Search of crystals that contain carbon for a crystal of given Debye temperature

The aim is to find, among 11 crystals that contain carbon, a crystal with a Debye temperature of 803 K, to within 20 K. Each candidate is calculated in turn with MACE-MPA-0 in MACE 0.3.16. I start from the volumes per atom of the candidates, which earlier calculations provide:

```
candidate  structure  volume per atom (Å³)
ZrHf3C4        Pm-3m                 12.73
ZrNbCN        P4/mmm                 11.76
Zr2NbSiC4       P3m1                 14.55
Ta2VMoC4        C2/m                 10.50
ZrTi2MoC4       C2/m                 10.96
B2CS           I-42d                  9.25
Si5SnC6         P3m1                 11.42
Hf2AlC          Imm2                 15.60
Ta4NbW3C4         Pm                 13.30
ZrHf3CN3        I4mm                 11.92
CaIn2C2         P2/m                 18.75
```

Guide for the choice: in earlier results for crystals that contain carbon, crystals with a larger volume per atom have mostly had a lower Debye temperature.

First, Zr2NbSiC4: 356 K.

Below the target, so the next candidate should have a smaller volume per atom. B2CS, at 9.25 Å³, gives 1017 K.

The linear estimate from the last two runs is a volume per atom near 10.97 Å³. The closest remaining candidate is ZrTi2MoC4, at 10.96 Å³. It gives 795 K.

This crystal fits the requirement. Search complete.